The question here is what biaxial strain in the (010) plane brings the strain normal to the plane of Y2SiGeO7 (Cm) to 0.751 %, within 0.100 %. Runs with PBE in VASP are used to find it. The data set contains runs for -1, -0.5, +0.5 and +1 %, and for no other settings.

The first setting tried is +0.5 %, and the result is -0.545 %. We know that a crystal that is stretched in a plane usually gets thinner across it. With the value so far too low, the next run is placed at -1 %. It gives 1.104 %. The last two runs define a straight line that meets the target at about -0.68 %. The nearest setting available is -0.5 %, where the calculation gives 0.547 %. No available setting gives a result close enough to 0.751 %. The target lies between the results of two neighbouring settings, -1 % and -0.5 %, and neither is within the tolerance. -0.5 % comes closest, with 0.547 %. On a straight line between the two results, the target falls at about -0.68 %.